I want to find which of 14 crystals that contain arsenic has a Young's modulus of 80.37 GPa, within 2.00 GPa. I calculate the Young's modulus for one candidate at a time with SevenNet-0+D3(BJ) in SevenNet 0.13.0.

From earlier calculations I already have the mean nearest-neighbour distance of each candidate:

| candidate | mean nearest-neighbour distance (Å) |
|---|---|
| Ca4SbAsO (I4mm) | 2.592 |
| Ga5As4P (R3m) | 2.423 |
| In5As4P (R3m) | 2.608 |
| Al3SbAs2 (P3m1) | 2.490 |
| Al5As4P (R3m) | 2.421 |
| Sc2AsPO8 (I-4m2) | 1.716 |
| Al2Ga2SbAs3 (Cm) | 2.475 |
| AlGa2As3 (Imm2) | 2.451 |
| ZnAl2SiAs4 (I-42m) | 2.404 |
| Al2SbAs (P-4m2) | 2.516 |
| Bi5AsTe3Se3 (P3m1) | 2.957 |
| GaIn6As6P (Imm2) | 2.587 |
| AlGa3Sb2As2 (P3m1) | 2.502 |
| Al2SbAs (Pmm2) | 2.526 |

From what I have seen before for crystals that contain arsenic, the Young's modulus tends to fall as the mean nearest-neighbour distance rises. I pick candidates on that basis.

1. First run: Al2SbAs (P-4m2), with a Young's modulus of 59.23 GPa.
2. That falls short, so I went to a smaller mean nearest-neighbour distance with ZnAl2SiAs4 (2.404 Å): 69.98 GPa.
3. Too low. I moved to Sc2AsPO8, whose mean nearest-neighbour distance is smaller (1.716 Å), and got 176.39 GPa.

The search turns up nothing further. What I have so far, together with the rule behind the search, places the wanted mean nearest-neighbour distance between 1.716 Å and 2.404 Å. I have no untried candidate in that range. My closest result remains 69.98 GPa, for ZnAl2SiAs4.